# Biaxial strain in the (0001) plane and the band gap of CaPbF4 (R-3m)

For CaPbF4 (R-3m), the aim is a band gap of 4.54 eV within 0.01 eV, reached by varying the biaxial strain in the (0001) plane. The runs use PBEsol in VASP. Runs can be carried out at -2, -1, 0, +1 and +2 %, and at no other setting.

At 0 %, the initial run gives 4.48 eV. This value is too low, and a single run does not show which direction to take, so a second run is made at +1 %. It gives 4.51 eV. A linear estimate from the last two results places the target near +2.0 %. The closest setting available, +2 %, yields 4.54 eV. The target of 4.54 eV is thereby met within the tolerance, and the search ends after three runs.